## Basal-plane phonon-limited resistivity at 300 K as a selection criterion for crystals of two elements

From a set of 13 crystals of two elements, a crystal with a basal-plane phonon-limited resistivity at 300 K of 15 μΩ cm, allowing a deviation of 2 μΩ cm, is to be found. Each candidate is calculated individually in the unnamed plane-wave code at the PBEsol level. The following table lists the Drude plasma energy of every candidate, as known from earlier calculations.

<table>
<tr><th>candidate</th><th>structure</th><th>Drude plasma energy (eV)</th></tr>
<tr><td>Zr3Mo2</td><td>R-3m</td><td>4.248</td></tr>
<tr><td>AuPt</td><td>R-3m</td><td>6.908</td></tr>
<tr><td>CsAu2</td><td>P6/mmm</td><td>3.890</td></tr>
<tr><td>V2C</td><td>CdI2 type</td><td>2.476</td></tr>
<tr><td>Nb2P3</td><td>P-6m2</td><td>3.064</td></tr>
<tr><td>TiMo2</td><td>CdI2 type</td><td>6.145</td></tr>
<tr><td>TiCu</td><td>P4/nmm</td><td>4.461</td></tr>
<tr><td>LiPt</td><td>WC type</td><td>6.860</td></tr>
<tr><td>ZrAu2</td><td>I4/mmm</td><td>2.443</td></tr>
<tr><td>WMo2</td><td>P-3m1</td><td>8.163</td></tr>
<tr><td>Al4Cu</td><td>I4/mmm</td><td>9.280</td></tr>
<tr><td>TiW4</td><td>R-3m</td><td>5.637</td></tr>
<tr><td>Ti2O</td><td>CdI2 type</td><td>3.628</td></tr>
</table>

Candidates are selected using a trend found in earlier results for crystals of two elements: those with a higher Drude plasma energy mostly have a lower basal-plane phonon-limited resistivity at 300 K.

The first candidate is LiPt, for which a basal-plane phonon-limited resistivity at 300 K of 3 μΩ cm is obtained. This result is below the target, so a crystal with a lower Drude plasma energy is taken next: TiW4, whose Drude plasma energy is 5.637 eV. It gives 5 μΩ cm. The last result falls short of the target. A candidate with a lower Drude plasma energy is therefore calculated: TiCu (4.461 eV), which yields 15 μΩ cm. This crystal is therefore accepted as the one looked for, and the search is concluded.